## Steering the volume per atom of Ti4Al2CN (P-3m1) with the pressure

The goal is to find the pressure at which the volume per atom of Ti4Al2CN (P-3m1) comes to 12.916 Å³, give or take 0.040 Å³. The tool for this is PET-OMat-S, run in UPET. The calculations could be run only at 0, 2.5, 5, 7.5 and 10 GPa.

At 0 GPa, the first calculation yields 13.645 Å³.

The value stands too high at this point. Because pressure lowers the volume per atom, the right move is clear. The search goes to 5 GPa. There it finds 13.192 Å³.

By a linear estimate, the target lies near 8.0 GPa. The next run uses the closest setting, 7.5 GPa. It returns 12.992 Å³.

The step helped, but it fell short. We go further, to 10 GPa. There the value is 12.807 Å³.

The search ends without a match. Settings 7.5 GPa and 10 GPa are neighbours, and the target of 12.916 Å³ lies between their results. Neither result is within the tolerance, though. The closer of the two is 7.5 GPa, at 12.992 Å³. A straight line between them would reach the target at about 8.5 GPa.